**Worked example: choosing from crystals of space group P3m1 that contain oxygen by mean nearest-neighbour distance**

We are given 8 crystals of space group P3m1 that contain oxygen and wish to find one whose mean nearest-neighbour distance lies within 0.02 Å of 2.73 Å. The mean nearest-neighbour distance is computed for a single candidate at a time, with MACE-MPA-0 in MACE.

Each candidate's mean atomic mass is available in advance, and the values are set out below.

```
candidate  mean atomic mass (u)
MgHg3SO3                     88
KNa2Nb3O9                    34
LiGaO2                       27
ZrHfTiO6                     46
W2SiGeO8                     50
Ba2SeO                       92
TiTeO                        64
Mg3Cd5O8                     48
```

For crystals of space group P3m1 that contain oxygen, earlier results indicate that the mean nearest-neighbour distance is mostly larger where the mean atomic mass is higher. We let this steer the search. Take W2SiGeO8 first. Its calculated mean nearest-neighbour distance is 1.75 Å. Since the value is too low, we choose Ba2SeO, with a higher mean atomic mass of 92 u, and obtain 2.73 Å. With this result we have found the crystal sought, and the search ends.